The question here is at which biaxial strain in the (001) plane the strain normal to the plane of ZnTl2GeSe4 (I-42m) reaches 1.0 %, within 0.1 %. We answer it with PBEsol calculations in GPAW. We were able to run the calculations at -2, -1, +1 and +2 %, and at no other settings.

Starting at +1 %, we obtain -0.4 %. With the value too low, the choice of the next setting follows from the fact that a crystal that is stretched in a plane usually gets thinner across it. Accordingly, -1 % is tried next, and it yields 0.5 %. From a straight line through the latest two values, the target falls at roughly -2.1 %. Running the nearest setting, -2 %, gives 1.0 %. Since this matches the target of 1.0 % within the tolerance, no further runs are needed.